**Finding a given surface energy among films that contain magnesium**

The task is to find, among 12 films that contain magnesium, one with a surface energy of 0.477 J/m², within 0.060 J/m². Candidates are calculated one by one with PBEsol in Quantum ESPRESSO 7.5. Below are the candidates with their mean nearest-neighbour distance, taken from earlier calculations.

```
candidate	crystal structure	film	mean nearest-neighbour distance (Å)
MgScGaO4(11-20)	R3m	6.6 Å	1.9239
MgZr2O5(001)	Cmcm	15.6 Å	1.9865
MgC2(001)	I4/mmm	11.2 Å	1.5718
La3Mg(111)	Cu3Au type	11.6 Å	3.4334
MgZn3HgS5(11-20)	R3m	7.8 Å	2.3064
MgCd4Te3Se2(100)	I-4m2	9.0 Å	2.6696
MgCuP(100)	Pnma	6.5 Å	2.3946
MgTi2O5(001)	Cmcm	10.0 Å	1.8399
MgHf2O5(001)	Cmcm	10.4 Å	1.9600
MgO(110)	rock salt	11.9 Å	2.0529
MgSnO3(11-20)	R-3	5.3 Å	2.0018
MgSe(11-20)	wurtzite	10.5 Å	2.5272
```

We rely on a trend seen in films that contain magnesium. There, the surface energy is mostly lower when the mean nearest-neighbour distance is larger. The trend applies only to films that contain magnesium.

For the first candidate, MgScGaO4(11-20), the surface energy is 1.220 J/m². Above target. We move to a larger mean nearest-neighbour distance and calculate MgSe(11-20), at 2.5272 Å. This gives 0.473 J/m². This crystal meets the target. No further candidates are needed.